Suppose we need the in-plane stress of Ag2AuSn (Pmm2) to be -1.153 GPa, to within 0.200 GPa. At which biaxial strain in the (010) plane does that happen? Calculations with PBEsol in SIESTA can tell us. For this question, the allowed settings are -1.6, -0.8, +0.8 and +1.6 %. A run at any other setting is not possible.

Our first try is at -1.6 %, and it gives -2.695 GPa.

So far the value is too low. Since more stretching needs more tensile stress, the next setting should lie on the side this points to, so we try +0.8 %. It gives 1.296 GPa.

Next, we draw a straight line through the last two points. It meets the target near -0.67 %, so we run at -0.8 %, the closest setting, and get -1.186 GPa.

This result is close enough to the target of -1.153 GPa, and the search stops here after three runs.